Search for the pressure at which TiNiSi2Ge2 (C2) reaches a given mean nearest-neighbour distance

At which pressure does the mean nearest-neighbour distance of TiNiSi2Ge2 (C2) reach 2.557 Å, within 0.003 Å? Calculations with PET-OMat-S in UPET 0.3.1 answer this. The available settings are 0, 5, 10 and 20 GPa. Runs at other settings are not possible.

The search starts at 5 GPa with a result of 2.551 Å. So far the value is too low. Given that pressure usually brings the atoms closer together, 0 GPa is run next and produces 2.566 Å. No setting meets the tolerance. 0 GPa and 5 GPa are neighbours whose results bracket 2.557 Å, and the closer of the two is 5 GPa at 2.551 Å. Linear interpolation places the target near 3.0 GPa.